The search here runs through 13 crystals that contain molybdenum, looking for a formation energy of -1.807 eV/atom within 0.080 eV/atom. Each candidate is calculated in turn with PBE, using VASP.

The table below lists the mean nearest-neighbour distance of each candidate, taken from earlier calculations.

| candidate | structure | mean nearest-neighbour distance (Å) |
|---|---|---|
| ReMoB2 | I4_1md | 2.09 |
| Co6MoSi6 | P6/mmm | 2.36 |
| Ta3VMo2C6 | Pm | 2.15 |
| Li3ScMo2As2O14 | P-1 | 1.80 |
| Ni2Mo | I4/mmm | 2.53 |
| WMoO6 | P4/nmm | 1.82 |
| ReMoO6 | P2_1/m | 1.85 |
| Ru5Mo3 | Pmm2 | 2.69 |
| VMoH | Cm | 1.80 |
| Ru4WMo3 | P-6m2 | 2.74 |
| MoPbH2O6 | R-3 | 1.57 |
| HfTi2Mo3N6 | P3m1 | 2.15 |
| Mg2MoB6 | P6/mmm | 1.98 |

Guided by earlier results for crystals that contain molybdenum, the search relies on the finding that those with a larger mean nearest-neighbour distance mostly show a higher formation energy.

1. First up is Li3ScMo2As2O14, with a result of -2.015 eV/atom.
2. To bring the value up, a crystal with a larger mean nearest-neighbour distance is chosen: ReMoO6, at 1.85 Å. It gives -1.773 eV/atom.

At -1.773 eV/atom, ReMoO6 is close enough to -1.807 eV/atom. It took two runs.